### Al2O3 (R-3c): tuning the minimum direct gap through the biaxial strain in the (10-10) plane

We seek the biaxial strain in the (10-10) plane at which Al2O3 (R-3c) has a minimum direct gap of 6.080 eV. A deviation of 0.010 eV is accepted. The minimum direct gap is calculated with PBE, using Quantum ESPRESSO. The choice of setting is limited. A run can be made at -2.4, -1.6, -0.8 and 0 % only.

We begin at −1.6 %. The result is 6.021 eV.

So far the value is too low. To learn which way to go, we calculate at −0.8 % as well. This gives 5.947 eV.

A linear estimate from the last two results points to about −2.24 %. We take the closest setting, −2.4 %, and obtain 6.081 eV.

This lies within the tolerance of the target, so the search ends.